### Matching a target band gap among crystals that contain sulfur

Among 12 crystals that contain sulfur, which one reaches a band gap of 1.07 eV, within 0.10 eV? Calculations with LDA in Quantum ESPRESSO 7.5 go through them one at a time. The geometries come from an earlier relaxation with PBEsol.

Already known for all candidates is the mean atomic mass, listed below.

| candidate | structure | mean atomic mass (u) |
|---|---|---|
| MgZn6HgS8 | P3m1 | 55 |
| Na3SbS3 | R3c | 41 |
| BaS2 | I4/mmm | 67 |
| Cs2CoS2 | Ibam | 78 |
| NaYSO | P3m1 | 40 |
| ZrMoCS | P-6m2 | 58 |
| YAuSO | R3m | 83 |
| KPH2SO3 | Cm | 19 |
| Na2MgS2 | P-4m2 | 27 |
| Zr3HfS8 | I-42m | 59 |
| KAg2PS4 | I-42m | 52 |
| CdCu4S5 | R3m | 53 |

In earlier results for crystals that contain sulfur, a smaller band gap mostly came with a higher mean atomic mass, so the mean atomic mass serves as a guide.

The first candidate is Zr3HfS8, with a band gap of 0.78 eV. Too low, so the next pick has a lower mean atomic mass. That is MgZn6HgS8, at 55 u, and it comes out at 0.96 eV. By a straight line through the two latest points, the target corresponds to a mean atomic mass of about 53 u. We pick CdCu4S5, at 53 u, and get 0.00 eV. The value for CdCu4S5 drifted away from the target despite its mean atomic mass. So mean atomic mass is not all that matters, and the search carries on. Since the value falls short, we turn to NaYSO, with a lower mean atomic mass of 40 u. The result is 3.13 eV. A linear estimate from the last two results points to a mean atomic mass of about 49 u. The closest remaining candidate is KAg2PS4 (52 u), which gives 1.06 eV. That matches 1.07 eV closely enough, so this crystal is the one.